**A screen of crystals that contain nitrogen by Fermi velocity**

The question here is which of 10 crystals that contain nitrogen reaches a Fermi velocity of 6.152 ×10⁵ m/s, give or take 0.200 ×10⁵ m/s. We calculated the Fermi velocity one candidate at a time, using revPBE in Quantum ESPRESSO. The geometries were relaxed first, using PBE, and then kept fixed for these calculations.

To guide the search, the table shows the known mean atomic mass of each candidate.

```
candidate,structure,mean atomic mass (u)
NbN,zinc blende,53
ZrCrN2,P-6m2,43
HfN,rock salt,96
NbN,wurtzite,53
NbN,NiAs type,53
WMoN2,P-3m1,77
NbN,rock salt,53
ZrTaN2,P-6m2,75
ZrMoN2,P-6m2,54
ZrWN2,P-6m2,76
```

Earlier results for crystals that contain nitrogen show that those with a higher mean atomic mass mostly have a higher Fermi velocity. We used this to guide which candidate to try. First we calculated NbN (NiAs type): 4.473 ×10⁵ m/s. Since this is too low, the next candidate should have a higher mean atomic mass. We chose ZrTaN2 (75 u) and got 6.075 ×10⁵ m/s. That is close enough, so this is the one.